Using PBE in VASP, we looked for the strain along [110] under uniaxial stress at which the volume per atom of MgCu4Sn (F-43m) comes to 14.942 Å³, allowing a deviation of 0.008 Å³. Calculations are available only at -0.75, 0, +0.75 and +1.5 %, so the answer is limited to these settings.

Starting at 0 %, we obtain 14.835 Å³.

Given that stretching a crystal usually gives it more volume, a value that is too low points toward +1.5 %, and the run there gave 14.940 Å³.

This lies within the tolerance around the target of 14.942 Å³, so the search ends after two runs.